Take 14 crystals that contain indium. We're looking for a band gap of 0.449 eV, to within 0.090 eV. We compute one candidate at a time, with LDA in SIESTA 5.4.2. One thing to know: the crystal structures came from an earlier relaxation with PBEsol. What we know going in is the mean atomic mass of every candidate:

| candidate | structure | mean atomic mass (u) |
|---|---|---|
| Al3InN4 | I4/mmm | 31.5 |
| Ga2InP3 | P3m1 | 57.9 |
| MnInNiAu | F-43m | 106.4 |
| GaIn3P4 | Cm | 67.3 |
| AlIn2N3 | P-3m1 | 49.8 |
| AlIn2SbP2 | I-4m2 | 73.4 |
| In6AsPO8 | P23 | 57.7 |
| Sc3In5N8 | P-42m | 51.3 |
| Al2GaInP4 | R3m | 45.3 |
| In3Au | Immm | 135.4 |
| Ga2InN3 | Cmc2_1 | 49.4 |
| ScAl2InO6 | Cm | 31.0 |
| In2O3 | R-3c | 55.5 |
| YSc3InN5 | Cm | 40.9 |

For crystals that contain indium, a higher mean atomic mass mostly goes with a smaller band gap. That is what earlier results show. So it guides our choice. First candidate: ScAl2InO6. Result: 3.321 eV. The value is too high, so we move to a higher mean atomic mass. We take In3Au (135.4 u) and get 0.000 eV. Below target. Next is AlIn2SbP2, whose mean atomic mass is lower, at 73.4 u. We get 0.393 eV. That is close enough to 0.449 eV. We are done after three runs.